## On the share of Si replaced by Ge required for a chosen lattice parameter c in TiSi2 (Cmcm)

We determine the share of Si replaced by Ge at which the lattice parameter c of TiSi2 (Cmcm) reaches 3.557 Å to within 0.001 Å, using PBEsol calculations in VASP. The settings considered here are limited to 0, 5, 12.5 and 25 %.

A first run is performed at 12.5 % and gives 3.569 Å. The value so far is above the target. To establish the direction of change, a second run is made at 5 %, returning 3.561 Å. A linear estimate from the two latest runs gives approximately 1.2 %. Running at the nearest available setting, 0 %, yields 3.557 Å. As this matches 3.557 Å within the tolerance, the procedure is complete after three runs.